The aim here is to find at which biaxial strain in the (0001) plane the electronic permittivity of Pd3P2S8 (P-3m1) comes to 7.422, within 0.009. I answer this with PBE+D3(BJ) calculations in VASP. Calculations can be carried out only at the following settings: -1.5, -1, -0.5 and 0 %.

The initial calculation at 0 % resulted in 7.241.

My first run, at an end of the range of settings, fell short of the target. With every remaining setting on one side of it, I continued with -1 % and obtained 7.357.

A linear estimate from the last two runs places the target near -1.56 %. I therefore ran at -1.5 %, the closest setting available, and obtained 7.423.

This is close enough to 7.422 to fall within the tolerance, so no further runs were needed.